# Band gap of AlH3 (Fd-3m) as a function of share of Al replaced by Ga

Target: a band gap of 3.01 eV (within 0.10 eV) for AlH3 (Fd-3m). The share of Al replaced by Ga is varied and each setting is calculated with PBEsol in ABINIT 10.8.3. The entries for this crystal cover 0, 25, 50 and 75 % and no other settings.

First run: 75 %, giving 0.57 eV. A value below the target at the end of the range leaves only one direction open. The run with 25 % comes next and gives 1.87 eV.

The last step went the right way but not far enough, so 0 % is next. It gives 2.94 eV. This satisfies the tolerance. No more settings are tried.

In the following table, the runs are listed in the order in which they were carried out.

```
share replaced (%)  band gap (eV)
75                           0.57
25                           1.87
0                            2.94
```